Screening crystals of the CsCl type for a target entropy at 298 K

This memo covers a search through 10 crystals of the CsCl type for an entropy at 298 K of 41.82 J/(K·mol of atoms), with a tolerance of 1.00 J/(K·mol of atoms). I run PBEsol calculations in VASP on one candidate at a time.

The candidates and their volumes per atom, taken from earlier calculations, are listed below.

```
candidate,volume per atom (Å³)
BaHg,34.2
CaHg,25.8
VW,14.2
SrHg,30.2
GaRh,13.4
YTl,26.0
ScAg,19.4
TaNb,17.6
MgHg,20.3
NbMo,16.3
```

Earlier results for crystals of the CsCl type show that those with a larger volume per atom mostly have a higher entropy at 298 K. I used this to guide the choice.

Starting with TaNb, I obtain an entropy at 298 K of 38.35 J/(K·mol of atoms).

That is too low, so the next candidate should have a larger volume per atom. I chose ScAg, whose volume per atom is 19.4 Å³. It gives 42.01 J/(K·mol of atoms).

This is the crystal I was looking for, so the search ends here.